The target is a lattice parameter a of 5.1420 Å for ScAlO3 (R-3c), with a tolerance of 0.0060 Å. The pressure is varied, and each setting is calculated with rigid-ion Morse in LAMMPS 22 Jul 2025. Only the values 0, 5, 10, 15 and 20 GPa can be sampled in the calculations.

The first run, at 0 GPa, gives 5.1594 Å. The last value was too high. It is known that pressure usually shortens the lattice parameters. This points to 10 GPa as the next setting. The run gave 5.1007 Å. The last two runs, joined by a straight line, point to about 3.0 GPa. At 5 GPa, the nearest available setting, the result is 5.1283 Å. The results for 0 GPa and 5 GPa lie on either side of the target of 5.1420 Å. These settings are neighbours. Neither is within the tolerance, so no setting fits. The nearest result is 5.1283 Å, from 5 GPa. Between the two, a straight line reaches the target at about 2.8 GPa.